Finding the pressure that gives AlGa5As4P2 (R3) the wanted mean nearest-neighbour distance

My target is a mean nearest-neighbour distance of 2.329 Å for AlGa5As4P2 (R3), with a tolerance of 0.003 Å. I vary the pressure and calculate each setting with PET-OMAD-S+D3(BJ) in UPET. For this question I am limited to the settings 0, 2, 4 and 6 GPa, and I cannot place runs between them.

At 4 GPa I get 2.336 Å. The value so far was too high. Since pressure usually brings the atoms closer together, I moved to 6 GPa, on the side this points to, and obtained 2.320 Å. I found no setting that works. The target of 2.329 Å falls between the results for 4 GPa and 6 GPa, and there is no available setting between these two. Both results miss the tolerance. The closest is 4 GPa, at 2.336 Å. Interpolating linearly, I estimate that the target would be reached at about 4.9 GPa.